At which pressure does the lattice parameter a of Li5NCl2 (R-3m) come to 3.4221 Å, within a tolerance of 0.0200 Å? This is established through calculations with PET-MAD-S 1.6+D3(BJ) using UPET. The set of permitted settings comprises 0, 3, 6 and 12 GPa and nothing beyond these.

The starting point is 0 GPa, which gives 3.5894 Å. The result so far is too high. The relation that pressure usually shortens the lattice parameters determines the side on which the search continues, and the calculation at 6 GPa yields 3.4665 Å. The direction of the last step was correct, but its size was insufficient, so a run at 12 GPa, beyond the previous setting, follows. It gives 3.3833 Å. The target of 3.4221 Å is bracketed by the results for 6 GPa and 12 GPa, which are neighbours among the available settings, and neither is within the tolerance. The setting 12 GPa comes nearest, with 3.3833 Å, and a straight-line interpolation suggests that the target corresponds to about 9.2 GPa.

The runs described above are listed in the following table in the order in which they were carried out.

```
pressure (GPa)   a (Å)
0               3.5894
6               3.4665
12              3.3833
```